# Search among crystals that contain gallium for a target longitudinal speed of sound

Which of 11 crystals that contain gallium has a longitudinal speed of sound of 5.33 km/s, within 0.10 km/s? The longitudinal speed of sound is calculated with MACE-MPA-0 in MACE, one candidate at a time.

The mean atomic mass of each candidate is already known:

```
candidate            mean atomic mass (u)
Ga5Sb4As (Imm2)                      91.1
Ga3B2SbAs3N3 (P31m)                  51.6
AlGaInAsP2 (Cm)                      58.1
AlGaCu2O4 (C2/m)                     36.0
GdGa3O6 (Cm)                         46.2
Zn2Ga3InO8 (R-3m)                    41.6
LiGa4Fe6 (R-3m)                      56.4
Ta3NbGa4O16 (C2)                     48.8
GaIr3 (Cu3Au type)                  161.6
GaAlSb2 (P3m1)                       85.1
GaIn3As4 (Pm-3m)                     89.2
```

The choice is guided by earlier results for crystals that contain gallium: a higher mean atomic mass usually comes with a lower longitudinal speed of sound.

The first candidate is Ga5Sb4As, with a longitudinal speed of sound of 3.98 km/s. The value falls short of the target, so the next candidate has a lower mean atomic mass. Zn2Ga3InO8, at 41.6 u, gives 6.44 km/s. Drawing a straight line through the two most recent results points to a mean atomic mass of roughly 63.9 u. Among the candidates left, AlGaInAsP2 lies closest, at 58.1 u, and its calculation returned 5.38 km/s. This is within the tolerance, and the search stops at this crystal after three runs.